Worked example: which biaxial strain in the (0001) plane yields the wanted minimum direct gap for YGa2InO6 (P-3m1)

The task is to find the biaxial strain in the (0001) plane that brings the minimum direct gap of YGa2InO6 (P-3m1) to 2.33 eV, within 0.01 eV. Each run is a calculation with PBEsol in VASP. The allowed settings are -3, -1.5, 0, +1.5 and +3 %, and no others.

We begin at 0 %. The result is 2.20 eV.

The result is below the target. To learn which way the value moves, we run at +3 %. This gives 2.14 eV.

The value moved away from the target. So the next run is at -1.5 %, in the opposite direction. The result is 2.26 eV.

The linear estimate is -4.1 %. Of the available settings, -3 % is nearest. It yields 2.33 eV.

This is within the tolerance. The search ends here.